Finding a target elastic constant C13 among crystals that contain platinum

This memo tracks a search through 8 crystals that contain platinum for an elastic constant C13 of 30.69 GPa, within 0.90 GPa. Each candidate is run separately with PBE+D3(BJ) in VASP. We already have the formation energy of every candidate from earlier calculations. The table sums it up.

| candidate | structure | formation energy (eV/atom) |
|---|---|---|
| TiPtSe3S | P3m1 | -0.7839 |
| PtSn2S6 | P-3m1 | -0.4976 |
| PtIrO4 | P-3m1 | -0.4866 |
| PtTeSe | P3m1 | -0.3840 |
| Pt2SnS6 | P-31m | -0.4932 |
| PtAsBr | P3m1 | -0.3257 |
| PtSnS4 | P-3m1 | -0.4828 |
| PtPb2 | I4/mmm | -0.0757 |

Within crystals that contain platinum, the elastic constant C13 is mostly higher when the formation energy is higher, based on earlier results. We lean on that here.

The first candidate is PtSnS4, and its elastic constant C13 comes out at 23.11 GPa. We fell short, so the next pick has a higher formation energy. That is PtAsBr, with -0.3257 eV/atom, giving 27.28 GPa. Since the value is too low, we try PtPb2, which has a higher formation energy of -0.0757 eV/atom. Result: 42.22 GPa. No hit this time. With a target of 30.69 GPa and the rule we searched by, the formation energy we need lies between -0.3257 eV/atom and -0.0757 eV/atom, and none of the untried candidates falls inside it. This is after three runs. The closest value on record is PtAsBr's, 27.28 GPa.